# Finding the strain along [1-100] under uniaxial stress that gives Ca2Si3C (R32) the right volume per atom

The aim here is to find the strain along [1-100] under uniaxial stress at which the volume per atom of Ca2Si3C (R32) reaches 17.76 Å³, within 0.02 Å³. Calculations with PET-MAD-S 1.6 in UPET provide the answer. Because runs can only be performed at -2.4, -1.2, 0, +1.2 and +2.4 %, the question comes down to choosing among these settings.

The search begins at 0 %, where the result is 17.67 Å³.
So far the result is too low. Physics offers a guide here: stretching a crystal usually gives it more volume. Following that hint, the next run uses +1.2 % and yields 17.76 Å³.
That falls inside the tolerance, which brings the search to a close.